Which of these 10 crystals that contain germanium has a bulk modulus of 65 GPa, within 5 GPa? We calculate the bulk modulus for one candidate at a time, using SevenNet-0 in SevenNet.

Earlier calculations give us the volume per atom of every candidate, listed here:

| candidate | structure | volume per atom (Å³) |
|---|---|---|
| CdAg2GeSe2S2 | Fmm2 | 25.556 |
| CoPdGe | P4/nmm | 13.700 |
| Zr2GeO6 | C222 | 23.146 |
| W3Si4Ge2 | Fmm2 | 14.248 |
| Ta8Nb2Ge5 | C2/m | 18.012 |
| Ga4Ge2SeS | I-4 | 23.666 |
| Ti2TaPd3Si2Ge | Pm | 15.315 |
| Si14GeSn | R3 | 19.599 |
| SiGe | Pmma | 21.864 |
| MgZnGe2O6 | R3 | 10.220 |

Here is a helpful pattern from earlier results: among crystals that contain germanium, the bulk modulus mostly falls as the volume per atom rises. So we let the volume per atom guide our choice. We begin with CoPdGe, and the result is 163 GPa. The value is above the target. We move to a larger volume per atom and pick SiGe, with 21.864 Å³, which gives 68 GPa. We have found our crystal, so the search is finished.